Among 10 crystals that contain indium, one with a band gap of 1.00 eV is sought, within 0.04 eV. The band gap comes from PBE+D3(BJ) runs in GPAW, one candidate after the other.

For every candidate the mean atomic mass is known in advance:

```
candidate,mean atomic mass (u)
InSb2Se4Br (C2/m),94
InBiSe (P3m1),134
In2Sb2Te5Se (Pm),119
In2Te5 (Cmc2_1),124
InAgP2O6 (C2),38
GaInS2 (Pm),62
Ga6In6Te5SeS6 (P31m),84
AlIn3Bi2Sb2 (Fmm2),129
AlInSeS (Pm),63
Al2GaIn3Se4S2 (Cm),71
```

Earlier results for crystals that contain indium suggest that a higher mean atomic mass usually comes with a smaller band gap. The search uses this.

First: InAgP2O6. Result: 1.06 eV. That is too high, so the next candidate has a higher mean atomic mass: GaInS2, at 62 u. It gives 1.02 eV. The result lies within the tolerance, so this is the crystal being sought.